This section seeks the biaxial strain in the (001) plane for which MgSiO3 (Cmcm) attains a mean nearest-neighbour distance of 1.837 Å, allowing a deviation of 0.001 Å. The mean nearest-neighbour distance is calculated with r2SCAN using VASP. Runs were possible at -3, -2, -1 and 0 % only, and the discussion below is confined to these settings.

A first run is made at −2 %, yielding 1.828 Å. At −1 %, the calculation gives 1.837 Å. This setting was selected because the preceding value was too low and because stretching a crystal usually moves its atoms apart. This is sufficiently close to the target value of 1.837 Å, and the search ends here.